Among 12 crystals that contain cadmium, which one has a volume per atom of 27.423 Å³, within 0.800 Å³? r2SCAN+D3(BJ)-ATM calculations in the unnamed plane-wave code are run for one candidate at a time.

For every candidate, the mean atomic mass is already known. It is listed below.

| candidate | mean atomic mass (u) |
|---|---|
| CdCN2 (R-3m) | 38.11 |
| CdH2 (fluorite) | 38.14 |
| CdGeO3 (R-3) | 46.61 |
| CdH2O2 (P-3m1) | 29.28 |
| Zn3CdTe4 (P-4m2) | 102.37 |
| Mg2Zn2CdS5 (Imm2) | 45.21 |
| Mg3ZnCd2Se3S3 (P31m) | 58.02 |
| MgCd3Se4 (P-43m) | 84.68 |
| K4CdP2 (R-3m) | 47.25 |
| Cd2AgCCl (P4/mmm) | 76.03 |
| Mg2Zn2CdO5 (Imm2) | 37.18 |
| CaCdSn2P4 (I-4) | 64.23 |

In earlier data on crystals that contain cadmium, candidates whose mean atomic mass is higher mostly also have a volume per atom that is larger. The next pick relies on this.

The first candidate is Mg2Zn2CdO5. Its volume per atom is 12.518 Å³. Too low, so the search moves to a higher mean atomic mass. Cd2AgCCl has 76.03 u and gives 18.207 Å³. Too low. Next is a crystal with a higher mean atomic mass, Zn3CdTe4 at 102.37 u. Result: 29.721 Å³. That is too high. So the next candidate has a lower mean atomic mass: MgCd3Se4, with 84.68 u. It gives 27.822 Å³. That matches 27.423 Å³. Search done after four runs.